# Search over pressure for a set shortest interatomic distance of NiO (rock salt)

Goal for NiO (rock salt): find the pressure that gives a shortest interatomic distance of 2.052 Å, to within 0.001 Å. Runs are done in the unnamed code at the PBEsol level. We can set up runs at -2, -1, 0, 0.3, 0.7, 1.5, 3, 5, 7.5 and 10 GPa and at no other setting.

The first setting tried is 0 GPa, which gives 2.059 Å. Pressure usually brings the atoms closer together. With the value too high, that points to 3 GPa as the next setting. Result: 2.048 Å.

A straight line through the last two runs reaches the target at about 1.91 GPa. The nearest available setting is 1.5 GPa, which gives 2.053 Å. Close enough to 2.052 Å. Stopped after three runs.

Below are the runs, in the order they were done.

| pressure (GPa) | shortest distance (Å) |
|---|---|
| 0 | 2.059 |
| 3 | 2.048 |
| 1.5 | 2.053 |